# Finding the biaxial strain in the (010) plane at which GaInSbAs (Pmm2) reaches a set strain normal to the plane

Task: set the biaxial strain in the (010) plane so that the strain normal to the plane of GaInSbAs (Pmm2) is 0.4 %, within 0.1 %. Method: SCAN. Program: VASP 6.6.1. Calculations can be done at -1.5, -0.75, +0.75 and +1.5 % and at no other setting.

At +1.5 %, the first run gives -0.7 %. The value is too low. We know that a crystal that is stretched in a plane usually gets thinner across it. So we move to +0.75 %. The result is -0.4 %. From the last two runs, a straight line puts the target at about -1.25 %. At -1.5 %, the closest setting, the run gives 0.9 %. Drawing a straight line through the last two results points to about -0.63 %. The next run is at -0.75 %, the nearest possible. It gives 0.4 %. This is close enough. The search stops.

All runs described above are given below, in order.

```
strain (%)  normal strain (%)
1.5                      -0.7
0.75                     -0.4
-1.5                      0.9
-0.75                     0.4
```